# Selecting one of the films that contain magnesium by its ionisation energy

Among 10 films that contain magnesium, the aim is to find one whose ionisation energy is 5.086 eV, within 0.090 eV. Each candidate is calculated in turn with PBE+D3(BJ) using CP2K. The geometries come from an earlier relaxation with PBEsol.

Earlier calculations provide the band gap for all candidates, shown in the table.

| candidate | crystal structure | film | band gap (eV) |
|---|---|---|---|
| Mg2ZnCdO4(11-20) | R-3m | 7.7 Å | 0.46 |
| Mg2Sn3O8(100) | C2/m | 9.9 Å | 2.52 |
| Mg3Zn2O5(001) | Immm | 15.0 Å | 1.35 |
| MgS(110) | rock salt | 9.2 Å | 1.27 |
| MgO(110) | rock salt | 22.3 Å | 2.14 |
| Mg2AsI(11-20) | R3m | 11.0 Å | 1.28 |
| Mg5ZnO6(010) | Cmmm | 12.7 Å | 2.45 |
| MgZn2O3(11-20) | P3m1 | 9.7 Å | 1.63 |
| Mg2As2O7(110) | C2/m | 15.3 Å | 3.12 |
| MgSiN2(110) | I-42d | 8.1 Å | 2.51 |

Earlier results for films that contain magnesium show that those with a larger band gap mostly have a higher ionisation energy. This guides the choice of the next candidate. First, Mg2As2O7(110) is calculated. Its ionisation energy is 7.610 eV. Since the value is too high, the search turns to a smaller band gap, choosing MgS(110) (1.27 eV). It gives 5.114 eV. With this result the target is met, and the search among the crystals is complete.